**Finding the strain along [11-20] under uniaxial stress that gives MnCo (R-3m) the wanted density**

Let's find, for MnCo (R-3m), the strain along [11-20] under uniaxial stress at which the density is 8.864 g/cm³, allowing 0.010 g/cm³ either way. The calculations are done with MACE-MPA-0 in MACE. The runs available to us cover -2, -1, 0, +1 and +2 %, and nothing in between.

Our first run is at 0 %, and it returns 8.814 g/cm³.

With the value too low, and given that stretching a crystal usually lowers its density, the next setting to try is -1 %. It gives 8.863 g/cm³. Close enough to 8.864 g/cm³, and the search ends after two runs.